I am looking for the pressure at which the minimum direct gap of Cs2Pb2Br3Cl3 (P-4m2) comes to 1.29 eV (within 0.01 eV), using PBEsol in VASP. I can only run calculations at the following settings: 0, 1, 2 and 4 GPa.

At 0 GPa I get 1.61 eV.

Since the first value, taken at one end of the available settings, was too high, the remaining candidates all lie on a single side. Next comes 1 GPa, and it gives 1.44 eV.

From a straight line through the two most recent points, the target should be near 1.9 GPa. Running at 2 GPa, the closest available setting, gives 1.29 eV.

This meets the target within the tolerance, so I concluded the search after three runs.